Matching a required refractive index among crystals that contain cadmium

Here the task is to find, among 11 crystals that contain cadmium, a crystal with a refractive index of 1.84, within 0.04. The refractive index is calculated in VASP with PBEsol, candidate by candidate. The table below lists the minimum direct gap of each candidate, taken from calculations made earlier.

```
candidate,structure,minimum direct gap (eV)
CdCO3,R-3c,3.694
Be3CdTe4,Cm,1.776
Mg5CdSe6,P3m1,1.737
MgCd2C3N6,C2/m,2.566
Al2CdTe4,P-42m,1.516
MgCd2S3,P3m1,1.498
Mg4ZnCdO6,P2/m,2.530
SrCdF4,P4/nmm,3.822
MgCdTe2,I-42d,1.503
BeCd2SeS2,Imm2,1.538
Mg3CdO4,Amm2,1.713
```

Earlier results for crystals that contain cadmium show that those with a larger minimum direct gap mostly have a lower refractive index. This relation guides the choice among the candidates.

The search starts with MgCdTe2, which gives 2.62. Since the value is too high, MgCd2C3N6 is chosen next for its larger minimum direct gap of 2.566 eV. It yields 2.06. The result is too high. The next candidate therefore has a larger minimum direct gap: CdCO3, at 3.694 eV, which gives 1.84. This crystal meets the target, and the search ends after three runs.